### A crystal with a chosen band gap among crystals of four elements

Among 12 crystals of four elements, one with a band gap of 1.639 eV is sought. The tolerance is 0.200 eV. Candidates are calculated one after the other with PBEsol+D3(BJ) in SIESTA 5.4.2.

Earlier calculations give the mean nearest-neighbour distance of each candidate. The table lists them.

| candidate | mean nearest-neighbour distance (Å) |
|---|---|
| AlGa2SbAs2 (I-4m2) | 2.493 |
| ZnCdAsI (P3m1) | 2.573 |
| AlGa2As2P (I-4m2) | 2.404 |
| Cd3Br2Cl2F2 (Fmmm) | 2.364 |
| GaH3NF3 (Aem2) | 1.470 |
| BiSbTe2Se (C2/m) | 2.996 |
| ZnCdS2O8 (Amm2) | 1.607 |
| Rb2LiBiCl6 (P4/mmm) | 2.749 |
| Cd2Hg6SeS7 (Cm) | 2.525 |
| ZnAlAsSe (R3m) | 2.422 |
| ZnH2SO5 (P-1) | 1.404 |
| NaMgHBr2 (Pmmm) | 2.450 |

Earlier results cover crystals of four elements. In them, a smaller band gap usually accompanies a larger mean nearest-neighbour distance. That trend guides which candidate comes next.

First candidate: GaH3NF3. The calculation gives 5.337 eV. That is too high. The next candidate has a larger mean nearest-neighbour distance. It is AlGa2SbAs2, with a mean nearest-neighbour distance of 2.493 Å. It gives 0.422 eV. The last two results define a straight line. It reaches the target at a mean nearest-neighbour distance of roughly 2.240 Å. Cd3Br2Cl2F2, at 2.364 Å, is the nearest remaining crystal. It yields 2.270 eV. A straight line through the last two results puts the target at a mean nearest-neighbour distance of about 2.408 Å. Of the remaining candidates, AlGa2As2P comes nearest, at 2.404 Å. It gives 1.450 eV. It matches the target of 1.639 eV. The search stops after four runs.